A search among crystals of space group P-6m2 that contain sulfur for a chosen elastic constant C12

Among 8 crystals of space group P-6m2 that contain sulfur, which one has an elastic constant C12 of 31.39 GPa to within 2.00 GPa? We calculate the elastic constant C12 with rev-vdW-DF2 in CP2K, taking one candidate at a time. For each candidate, the formation energy is already known from earlier calculations, and we list it below.

| candidate | formation energy (eV/atom) |
|---|---|
| WSeS | −0.7627 |
| Al2SeS | −0.9090 |
| TaMoS4 | −1.1862 |
| TaMoSe2S2 | −0.9819 |
| MoSnS4 | −0.4917 |
| ReSeS | −0.2498 |
| HfMoS4 | −1.2698 |
| TaNbS4 | −1.2967 |

Among crystals of space group P-6m2 that contain sulfur, a higher formation energy mostly goes with a lower elastic constant C12, as earlier results show. This tells us which candidates to try first.

For TaMoS4, the first candidate, the calculation yields 65.99 GPa.

The result lies above the target, and we therefore turn to a crystal with a higher formation energy: MoSnS4, whose formation energy is −0.4917 eV/atom. It gives 53.42 GPa.

This is too high, so the next candidate should have a higher formation energy. We take ReSeS, with a formation energy of −0.2498 eV/atom, and obtain 31.31 GPa.

This value lies within the tolerance of the target, so this crystal is the one we were looking for.